Which of 11 crystals that contain iron has a density of states near the Fermi level of 0.24 states/eV per atom, within 0.03 states/eV per atom? We answer this one candidate at a time. Each calculation uses PBEsol in GPAW.

From earlier calculations we have the following mean nearest-neighbour distances.

| candidate | structure | mean nearest-neighbour distance (Å) |
|---|---|---|
| Ba2TaFeO6 | P4/mmm | 2.14 |
| TaFeO4 | Cmmm | 1.99 |
| LaFeS3 | cubic perovskite | 2.44 |
| YFe2 | cubic Laves | 2.67 |
| FeCo6Pt | P4/mmm | 2.49 |
| FeSiGe | Ima2 | 2.43 |
| AlFeCo2 | Heusler | 2.44 |
| FeNi | WC type | 2.48 |
| Mn3Ga2Fe3 | C2/m | 2.50 |
| TaFe3 | Fm-3m | 2.53 |
| MnFe2Pd5Pt2 | P4mm | 2.65 |

Earlier results for crystals that contain iron show a pattern. Those with a larger mean nearest-neighbour distance mostly have a higher density of states near the Fermi level. This guides the choice. MnFe2Pd5Pt2 is calculated first. Its density of states near the Fermi level is 1.02 states/eV per atom. This is too high. So a crystal with a smaller mean nearest-neighbour distance comes next. That is Ba2TaFeO6, with a mean nearest-neighbour distance of 2.14 Å. It gives 0.24 states/eV per atom. This crystal meets the target of 0.24 states/eV per atom. The search stops here.